The task is to find, among 11 crystals that contain oxygen, a crystal with a band gap of 0.893 eV, to within 0.100 eV. Each candidate is calculated separately with PBEsol in Quantum ESPRESSO 7.5. A different method, PBE, was used to relax the structures first.

The mean atomic mass is already known for every candidate. It is listed below.

```
candidate,mean atomic mass (u)
SrSnO3 (cubic perovskite),50.87
CaSc2CO2 (I4/mmm),29.00
Ba2LaIrO6 (R-3),70.18
AgSbO3 (R-3c),55.53
NaNbO3 (R3m),32.78
CO2 (P4_12_12),14.67
TiO2 (Pbca),26.62
NbO2 (rutile),41.63
BaSrHfNbO6 (F-43m),59.23
Sr2TiSnO6 (P4/mmm),43.78
Sr2ZrTiO6 (P4mm),41.03
```

A trend from earlier results guides the choice. Among crystals that contain oxygen, those whose mean atomic mass is higher mostly have a band gap that is smaller. First in line is Ba2LaIrO6. The calculated band gap is 0.000 eV. The result falls short of the target. So we look for a lower mean atomic mass and take BaSrHfNbO6, with 59.23 u. Its result is 0.000 eV. The value is below the target. We therefore choose AgSbO3, which has a lower mean atomic mass of 55.53 u, and obtain 0.000 eV. That is too low, so next we pick a crystal with a lower mean atomic mass: SrSnO3, at 50.87 u. It gives 0.875 eV. The result lies within the tolerance, so we have found the crystal we wanted after four runs.